The task is to find the thickness of a film with (100) faces giving SiO2 (rutile) an electron affinity of 3.38 eV, to within 0.01 eV. Runs are done with r2SCAN in the unnamed plane-wave code. At present, runs can be done only at 6.4, 8.5, 10.6 and 12.7 Å.

The first run, at 6.4 Å, gives 3.55 eV.

Result of the first run: too high, at the end of the range of settings. The search therefore continues on the one remaining side, with 8.5 Å, which gives 3.44 eV.

The step helped but fell short, so we go further, to 10.6 Å, which gives 3.38 eV.

The run at 10.6 Å gives 3.38 eV, which meets the target. The search ends after three runs.